Locating the biaxial strain in the (010) plane that yields a desired volume per atom for Co2Ir (Immm)

The aim is a volume per atom of 11.9 Å³ (tolerance 0.1 Å³) for Co2Ir (Immm), to be reached by varying the biaxial strain in the (010) plane. Calculations use PET-OMat-S in UPET. No setting other than 0, +1.5, +3 and +4.5 % can be sampled.

The first run, at +4.5 %, gives 12.5 Å³. The value obtained so far is too high. It is known that stretching a crystal usually gives it more volume, so the search moves to +3 % and obtains 12.3 Å³. Drawing a straight line through the last two results points to about 0.0 %. The run at 0 %, closest to this, gives 11.9 Å³. The search is complete after three runs, since this value matches the target within the tolerance.